The target is an electron mean free path at 300 K of 16.8 nm, within 0.5 nm. The candidates are 13 crystals of space group P-6m2. They are calculated one after the other with r2SCAN in the unnamed plane-wave code. The Fermi velocity of every candidate has been calculated before. These values appear in the table.

```
candidate	mean Fermi velocity (×10⁵ m/s)
CuIr3	4.18
SrCdSi	4.34
SrAlSi	6.01
ZrTaN2	4.59
TiTaN2	3.82
RhRu3	5.68
Pd3Pt	2.63
TiAl2Cu	4.19
W2SiC	5.15
Au3Pt	9.67
AlWC2	8.27
Mo2AsN	4.55
HfTaN2	4.98
```

We rely on a trend seen in crystals of space group P-6m2. There, the electron mean free path at 300 K is mostly longer when the Fermi velocity is higher. The trend applies only to crystals of space group P-6m2.

The search begins with Mo2AsN. The result is 3.7 nm. Below target. We move to a higher Fermi velocity and calculate Au3Pt, at 9.67 ×10⁵ m/s. This gives 23.9 nm. Drawing a straight line through the last two points gives a Fermi velocity near 7.87 ×10⁵ m/s. AlWC2, at 8.27 ×10⁵ m/s, is the nearest remaining choice. It yields 16.6 nm. The result matches the target within the tolerance. The search ends with this crystal after three runs.